This search looks for the pressure that brings the lattice parameter a of CdSnO2 (P4mm) to 3.96 Å within 0.01 Å. All runs use vdW-DF-cx in SIESTA. The available settings were limited to 0, 1, 2 and 3 GPa.

The search begins at 0 GPa, with a result of 4.05 Å. So far the result is too high, and because pressure usually shortens the lattice parameters, the search moves to 1 GPa. There the calculation gives 4.02 Å.

A straight line through the last two runs reaches the target at about 3.0 GPa. The nearest available setting is 3 GPa, which gives 3.96 Å. That result lies close enough to 3.96 Å, so no further run is needed.